The question is at which pressure the lattice parameter c of MgZn2O3 (P3m1) reaches 7.87 Å, within 0.01 Å. I answered it with calculations using SevenNet-0 in SevenNet 0.13.0. Runs were only possible at 0, 2, 4 and 6 GPa, so the answer is limited to those points.

I began at 0 GPa and got 7.98 Å. So far the result is too high, and pressure usually shortens the lattice parameters. That points to 4 GPa, and running it gave 7.90 Å. Drawing a straight line through the last two points puts the target near 5.5 GPa. At 6 GPa, the closest setting available, the result is 7.86 Å. That is within tolerance of the target, so the search stops here.